Calculations with PBEsol in Quantum ESPRESSO were used to establish at which biaxial strain in the (001) plane the strain normal to the plane of Co3Ni2Si10 (Immm) comes to 0.7 %, with a tolerance of 0.2 %. Calculations are available only at -2, -1, +1 and +2 %.

The first setting tested was +1 %, giving −0.8 %.

Because a crystal that is stretched in a plane usually gets thinner across it, a result that is too low indicates on which side the next setting lies. −2 % was therefore run, giving 1.6 %.

A linear estimate from the last two results places the target near −0.9 %. The closest available setting is −1 %, which gave 0.8 %.

With this result inside the tolerance, the search was concluded after three runs.